We want the biaxial strain in the (001) plane at which Cu3HgC (Pm-3m) has a strain normal to the plane of 2.151 %, give or take 0.200 %. I used MACE-MPA-0 in MACE to find it. Any run would have to use one of -2.4, -1.2, +1.2 and +2.4 %.

At +2.4 %, the first result is -1.810 %. Right now the value is too low. Since a crystal that is stretched in a plane usually gets thinner across it, I moved to -1.2 %. The value there is 1.066 %. From the last two runs, a linear estimate gives about -2.6 %. The closest available choice is -2.4 %. The result there is 2.258 %. This is close enough to 2.151 %. The search ends after three runs.